Finding the pressure that gives ScSn2BiO6 (Imm2) the wanted band gap

This part looks for the pressure that gives ScSn2BiO6 (Imm2) a band gap of 0.519 eV, within 0.020 eV. All runs use PBE in GPAW. The workflow supports runs at 0, 2, 4 and 6 GPa and at no other settings.

Our first run is at 2 GPa and gives 0.334 eV. This is below the target, and one point is not enough to show which way to move. A second run at 0 GPa gives 0.172 eV.

From a straight line through the two latest points, the target should lie near 4.3 GPa. At 4 GPa, the nearest available setting, we get 0.472 eV. The direction was right, the distance too short. A run further along at 6 GPa gives 0.591 eV. The search ends without a match. Results for 4 GPa and 6 GPa, two neighbouring settings, fall on either side of 0.519 eV, and neither is close enough. The nearest is 4 GPa, which gave 0.472 eV. Interpolating linearly between them gives about 4.8 GPa for the target.

The table below lists every run from this section in the order it was carried out.

| pressure (GPa) | band gap (eV) |
|---|---|
| 2 | 0.334 |
| 0 | 0.172 |
| 4 | 0.472 |
| 6 | 0.591 |